The task is to find which of 13 crystals of space group P3m1 has a shear modulus of 39.2 GPa, within 1.0 GPa. The shear modulus is calculated with PET-OMat-S+D3(BJ) in UPET 0.3.1, one candidate at a time.

Previous calculations provide the mean nearest-neighbour distance for all candidates. They are shown in the table that follows.

| candidate | mean nearest-neighbour distance (Å) |
|---|---|
| Hg4Te3Se | 2.78 |
| ZrHfSnSe6 | 2.69 |
| GaInAs2 | 2.51 |
| GaInN2 | 2.00 |
| Mo4Te2Se3S3 | 2.51 |
| Al3GaIn4Se6S2 | 2.53 |
| Ga8Te2SeS5 | 2.43 |
| Ga5InAs3P3 | 2.40 |
| Ga2InP3 | 2.38 |
| Be3HgSeS3 | 2.15 |
| GaInP2 | 2.41 |
| Ge2Sn2SeS7 | 2.52 |
| Cd3TeSeS | 2.64 |

In earlier results for crystals of space group P3m1, the crystals whose mean nearest-neighbour distance is larger mostly have a shear modulus that is lower. This trend guides the choice.

The first candidate is Ge2Sn2SeS7, whose shear modulus comes out as 19.4 GPa. To bring the value up, we move to a smaller mean nearest-neighbour distance and take Ga2InP3, at 2.38 Å. The calculation gives 39.8 GPa. This crystal is therefore the one we were looking for.